Finding the thickness of a film with (001) faces that gives AlAs (Pa-3) a chosen ionisation energy

For AlAs (Pa-3), we want the thickness of a film with (001) faces that gives an ionisation energy of 5.601 eV within 0.010 eV. Calculations with r2SCAN in GPAW settle this. Runs are possible only at the following settings: 3.5, 7, 10.4 and 13.9 Å.

We start at 7 Å and obtain 5.860 eV. This is too high, and one run does not tell us which way to go. A second run at 13.9 Å gives 5.604 eV. That is close enough to the target of 5.601 eV, and the search stops.